Using r2SCAN in VASP, we look for the share of Si replaced by Ta at which SiGe (zinc blende) has a density of states near the Fermi level of 0.714 states/eV per atom, give or take 0.001 states/eV per atom. The settings we can compute are limited to 25, 50, 75 and 100 %.

We start at 25 %, which gives 0.479 states/eV per atom. A first run at the outermost setting gave a value that was too low. The only way to go from there is toward the other end, so we tried 75 % next and got 0.714 states/eV per atom. This is close enough to the target of 0.714 states/eV per atom, and the search ends after two runs.